Which strain along [010] under uniaxial stress gives ZnCdSeS (Pm) a mean nearest-neighbour distance of 2.4541 Å, within 0.0006 Å? We address this with PBE calculations in VASP. Calculations are available only at -2, -1, 0, +1 and +2 %.

The first run, at 0 %, gives 2.4574 Å.

The current result is too high. It is known that stretching a crystal usually moves its atoms apart. This points to -1 %, which yields 2.4545 Å.

The search is complete after two runs, as this result lies within the tolerance.